## Finding the biaxial strain in the (001) plane that gives ZrTi4N5 (Immm) a chosen density

We want the density of ZrTi4N5 (Immm) to come to 5.84 g/cm³, within 0.01 g/cm³, and ask which biaxial strain in the (001) plane achieves this. The answer comes from PBE calculations in VASP. We can carry out runs at -1, 0, +1 and +2 % and at no other settings.

The search opens with a run at 0 %, which gives 5.77 g/cm³. So far the value is too low. Physics gives a clear hint here: stretching a crystal usually lowers its density. Following that hint, we move to -1 % and obtain 5.84 g/cm³. The run at -1 %, with 5.84 g/cm³, meets the target, and we stop after two runs.